# Searching crystals of space group R-3m that contain nitrogen for a chosen density

To find a crystal with a density of 5.821 g/cm³, within 0.400 g/cm³, among 13 crystals of space group R-3m that contain nitrogen, we calculate the density of the candidates one by one, with r2SCAN in VASP.

The following table shows the mean atomic mass, which is known for every candidate.

```
candidate  mean atomic mass (u)
Zr2V2C3N                     42
ScAl2SiNO                    26
Hf5CN4                       96
Ge3Sn3N8                     49
Zr2Mo2C3N                    53
Hf3VN4                       80
CaSnN2                       47
TaMoCN                       76
ZrTi3N4                      36
TaNb4N5                      62
Ti7CN6                       31
Ga4InN5                      46
Hf4NbN5                      88
```

For crystals of space group R-3m that contain nitrogen, earlier results suggest that where the mean atomic mass is higher, the density is mostly higher as well. That points us toward the next candidate.

1. For Ge3Sn3N8, the first candidate, the density is 7.039 g/cm³.
2. That is too high, so we turn to a crystal with a lower mean atomic mass: Zr2V2C3N, whose mean atomic mass is 42 u. It gives 6.386 g/cm³.
3. A straight line through the last two results puts the target at a mean atomic mass of about 36 u. Of the remaining candidates, ZrTi3N4 comes nearest (36 u), and it gives 5.940 g/cm³.

The search is complete after three runs, since this crystal meets the requirement.